Among 8 crystals with the cubic perovskite structure, I searched for one whose band gap is 2.124 eV to within 0.090 eV. Each candidate was calculated separately with PW91 in Quantum ESPRESSO 7.5. I start from the mean nearest-neighbour distance of the candidates, which earlier calculations have already determined. The values are listed below.

| candidate | mean nearest-neighbour distance (Å) |
|---|---|
| NaTaO3 | 2.1478 |
| PbTiO3 | 2.1458 |
| NaNbO3 | 2.1521 |
| TlBiO3 | 2.3314 |
| KBiO3 | 2.3127 |
| BaZrO3 | 2.2889 |
| RbBiO3 | 2.3399 |
| CsBiO3 | 2.3851 |

I guide the choice by a trend seen in earlier results for crystals with the cubic perovskite structure: those with a larger mean nearest-neighbour distance mostly have a smaller band gap.

1. Starting candidate: RbBiO3, result 0.000 eV.
2. The result is below the target. Next came NaTaO3, with a smaller mean nearest-neighbour distance of 2.1478 Å, which gave 2.351 eV.
3. From a straight line through the last two results, the target lies at a mean nearest-neighbour distance of about 2.1663 Å. The run for NaNbO3, the nearest remaining candidate at 2.1521 Å, gave 1.651 eV.

The search closes without a match. Judging by the guiding rule and what I have computed so far, the mean nearest-neighbour distance of the wanted crystal should be between 2.1478 Å and 2.1521 Å. Among the candidates I have not yet tried, none lies in this window. The nearest value I obtained was NaTaO3's, at 2.351 eV.